Among 11 crystals that contain silicon, we looked for a minimum direct gap of 3.92 eV to within 0.10 eV, calculating one candidate at a time with PBE in VASP 6.6.1. Each candidate's mean nearest-neighbour distance had been calculated earlier. These values are given below.

| candidate | mean nearest-neighbour distance (Å) |
|---|---|
| Zr2HfSiO8 (Cmmm) | 1.9372 |
| Cs2Li2SiO4 (P-1) | 2.0200 |
| Si4SN4O (Cm) | 1.7493 |
| HfSi5N8 (Pm) | 1.7605 |
| SiGeO4 (Imm2) | 1.6480 |
| HfSiO4 (P2_1/c) | 1.8398 |
| Li2Be2SiS (P4mm) | 2.3757 |
| Mg2SiGeO6 (Cm) | 1.8293 |
| Si3GeSn2N8 (C2) | 1.8040 |
| TiSi2C3 (I-4m2) | 1.9263 |
| SiSn3O8 (P2/m) | 1.9586 |

We used a trend from earlier results for crystals that contain silicon: those with a larger mean nearest-neighbour distance mostly have a smaller minimum direct gap.

The first candidate was TiSi2C3, and its minimum direct gap came out as 0.85 eV. Too low. The next candidate, SiGeO4, had a smaller mean nearest-neighbour distance of 1.6480 Å and came out at 3.94 eV. That matched the target of 3.92 eV, and no further crystals were checked.